## Pressure as a control parameter for the change in volume per atom of Al3Cu2Ru5 (P2/m)

The pressure at which the change in volume per atom of Al3Cu2Ru5 (P2/m) equals −3.9 % within 0.3 % is sought. Calculations are carried out with PBEsol in GPAW. The available settings are limited to 5, 10, 15 and 20 GPa, and no runs are possible at other values.

The first run is made at 15 GPa and gives −5.6 %. Because a single run gives no indication of how the setting should be changed to raise the value, a second run is performed at 20 GPa. The result is −7.2 %. The last two runs are joined by a straight line, which meets the target at roughly 9.7 GPa. A run at 10 GPa, the nearest available setting, yields −3.9 %. The target is thereby met within the tolerance, so no further runs are made.